Following the density of states near the Fermi level of CoS (NiAs type) as the thickness of a film with (10-10) faces changes, up to the target value

The question here is at which thickness of a film with (10-10) faces the density of states near the Fermi level of CoS (NiAs type) reaches 0.964 states/eV per atom, within 0.010 states/eV per atom, and we answer it with r2SCAN calculations in VASP 6.6.1. What we have to work with is a fixed set of settings, namely 5.7, 8.6, 11.4 and 14.3 Å.

The first run is at 11.4 Å, and it comes out at 0.710 states/eV per atom.

That's below the target. Since one run can't tell us the direction, we add a run at 5.7 Å, which gives 0.965 states/eV per atom. So we have hit the target of 0.964 states/eV per atom within the tolerance, and it took two runs in total.